Searching crystals that contain calcium for a wanted effective electron mass

From 9 crystals that contain calcium, find one with an effective electron mass of 0.21 mₑ, to within 0.01 mₑ. Candidates are calculated singly with PBE in FLEUR MaX-R8.1. All structures come from an earlier relaxation with PBEsol, a different method. Given data: the minimum direct gap of every candidate, taken from earlier calculations.

<table>
<tr><th>candidate</th><th>structure</th><th>minimum direct gap (eV)</th></tr>
<tr><td>Ca4Sb2O</td><td>I4/mmm</td><td>1.1</td></tr>
<tr><td>CaF2</td><td>fluorite</td><td>7.7</td></tr>
<tr><td>CaZr2SnO6</td><td>P4/mmm</td><td>2.7</td></tr>
<tr><td>CsCaF3</td><td>cubic perovskite</td><td>7.3</td></tr>
<tr><td>BaCaHf2O6</td><td>Fm-3m</td><td>3.7</td></tr>
<tr><td>CaZnO2</td><td>R-3m</td><td>3.2</td></tr>
<tr><td>CaO</td><td>rock salt</td><td>4.0</td></tr>
<tr><td>Ca3SbN</td><td>Pm-3m</td><td>0.4</td></tr>
<tr><td>CaSe</td><td>rock salt</td><td>2.9</td></tr>
</table>

Among crystals that contain calcium, a larger minimum direct gap has mostly gone with a larger effective electron mass in earlier results, so the search uses this as a guide.

Starting with CaSe, the result is 0.38 mₑ. Too high. Next is Ca3SbN, chosen for its smaller minimum direct gap of 0.4 eV, and it gives 0.15 mₑ. A straight line through the last two results puts the target at a minimum direct gap of about 1.1 eV. Of the crystals left, Ca4Sb2O comes nearest (1.1 eV) and gives 0.21 mₑ. Since this result meets the target within the tolerance, this crystal is the answer.